# Selecting a crystal by its effective electron mass from among crystals that contain antimony

We search 9 crystals that contain antimony for one whose effective electron mass equals 0.34 mₑ within 0.02 mₑ. Each candidate requires a calculation with PBEsol, carried out in VASP. The table below lists the band gap of every candidate, taken from earlier calculations.

```json
[
  {"candidate": "K4Mg4SbP3 (I4mm)", "band gap (eV)": 1.495},
  {"candidate": "Li2TaSbO6 (R3)", "band gap (eV)": 3.116},
  {"candidate": "Al3In2Sb5 (Imm2)", "band gap (eV)": 0.580},
  {"candidate": "Mg6SbAs3 (Cm)", "band gap (eV)": 0.590},
  {"candidate": "LiSbO3 (R-3)", "band gap (eV)": 2.948},
  {"candidate": "InAlSb2 (P-4m2)", "band gap (eV)": 0.483},
  {"candidate": "BiSbS3 (Cc)", "band gap (eV)": 0.464},
  {"candidate": "Mg3Sb2 (Pn-3m)", "band gap (eV)": 0.389},
  {"candidate": "Al3GaBiSb3 (Pmm2)", "band gap (eV)": 0.394}
]
```

Earlier results for crystals that contain antimony show that those with a larger band gap mostly have a larger effective electron mass. This guides the choice of the next candidate.

1. The calculation for Al3GaBiSb3, the first candidate, yields 0.11 mₑ.
2. The value is below the target, which points to a larger band gap. Accordingly, K4Mg4SbP3 (band gap 1.495 eV) is calculated and gives 0.19 mₑ.
3. This is too low, so a crystal with a larger band gap is chosen next: LiSbO3, with a band gap of 2.948 eV. It gives 0.43 mₑ.

After three runs, the search ends without a match. The results so far, together with the rule that guided the search, place the wanted crystal at a band gap between 1.495 eV and 2.948 eV, yet none of the remaining candidates falls within that interval. The closest result was obtained for LiSbO3, at 0.43 mₑ.